At which biaxial strain in the (001) plane would the volume per atom of BaTiGe (P4/nmm) come to 33.367 Å³, within 0.070 Å³? We answered this with r2SCAN runs in VASP 6.6.1. The search was limited to the settings for which runs were possible, namely -1.6, -0.8, 0, +0.8 and +1.6 %.

Starting at 0 %, we obtained 32.631 Å³. So far the value had been too low. As stretching a crystal usually gives it more volume, the search continued at +0.8 %, where the result was 33.012 Å³. From a straight line through the last two points, the target lay at about +1.55 %. The run at +1.6 %, the nearest setting, gave 33.355 Å³. That result lay close enough to the target of 33.367 Å³, so no further runs were made.